This search finds the share of Bi replaced by Sb that brings the band gap of BiI3 (R-3) to 2.13 eV, with a tolerance of 0.01 eV. All runs were done with PBE+D3(BJ) in VASP. Only the settings 0, 25, 50, 75 and 100 % can be used here, so any value in between has to be judged from these runs.

The first run, at 100 %, gives 2.00 eV.

Starting from an extreme setting, the first result was too low. Settings on that side are exhausted by definition, so we move inward to 75 %. The result there is 2.02 eV.

Since the last step moved toward the target without reaching it, we go further, to 25 %, and obtain 2.15 eV.

With the target bracketed by 25 % and 75 %, we choose 50 % in between. This gives 2.09 eV.

Between the neighbouring settings 25 % and 50 % the result passes through the target of 2.13 eV, but neither setting lands inside the tolerance. The best available is 25 %, giving 2.15 eV. A straight-line estimate places the crossing near 33 %.